Here we search for the share of In replaced by Al that brings the lattice parameter a of GaIn5Te3Se3 (single layer) to 6.79 Å within 0.02 Å, using r2SCAN in VASP. Keep in mind that runs are possible only at 0, 20, 60, 80 and 100 %.

The first run, at 80 %, gives 6.85 Å. That is too high, and from a single run we cannot tell which way to go. A second run at 20 % gives 7.11 Å.

From the last two runs, a straight line suggests 94 %. We take the nearest available setting, 100 %, and obtain 6.79 Å. This matches the target of 6.79 Å within the tolerance, so the search stops after three runs.